Which pressure brings Na2GaCoO4 (P-3m1) to the target volume per atom?

This part looks for the pressure that gives Na2GaCoO4 (P-3m1) a volume per atom of 10.5 Å³, within 0.1 Å³. All runs use MACE-MPA-0 in MACE. The workflow supports runs at 0, 5, 10, 15 and 20 GPa and at no other settings.

At 10 GPa, the first run gives 9.7 Å³. So far the result is too low. We know that pressure lowers the volume per atom, and that points the search toward 5 GPa. The run with 5 GPa gave 10.1 Å³. A linear estimate based on the last two runs gives about 0.0 GPa. The closest available choice is 0 GPa, which yields 10.5 Å³. This meets the target of 10.5 Å³ within the tolerance, so no further runs are needed.

To keep things easy to follow, all runs are collected below in the order they were done.

| pressure (GPa) | volume per atom (Å³) |
|---|---|
| 10 | 9.7 |
| 5 | 10.1 |
| 0 | 10.5 |